At which strain along [0001] under uniaxial stress does the volume per atom of CuSe (P6_3/mmc) reach 20.77 Å³, within 0.02 Å³? This is determined by calculations with PET-OMat-S in UPET. No settings other than 0, +0.8, +1.6 and +2.4 % were considered in the calculations.

First, a run at 0 % is performed, giving 20.40 Å³. The next run used +0.8 %, which gave 20.52 Å³. This setting was chosen on the side indicated by physics, since stretching a crystal usually gives it more volume and the preceding value was too low. A linear estimate through the last two results gives about +2.47 %. The closest available setting, +2.4 %, is used next and yields 20.77 Å³. This value lies within the tolerance, so the search was concluded after three runs.